The pressure of SnO2 (rutile) as a function of uniaxial strain along z: work so far

At which uniaxial strain along z does SnO2 (rutile) reach a pressure of −6.66 GPa, within 0.30 GPa? We settle this with LDA calculations done in the unnamed plane-wave code. The calculations can be done at +0.6, +1.2, +1.8, +2.4 and +3 % and at no other settings.

Our first calculation was done at +0.6 %. It gives −1.45 GPa.

Our current value was too high. Physics helps here: stretching a crystal lowers the pressure in it. That fixes the side of the next setting, +1.2 %, and the run there gave −2.85 GPa.

A linear estimate from the two most recent runs gives about +2.83 %. The nearest available setting is +3 %, which yields −6.75 GPa.

That meets the target of −6.66 GPa within the tolerance, which ends the search after three runs.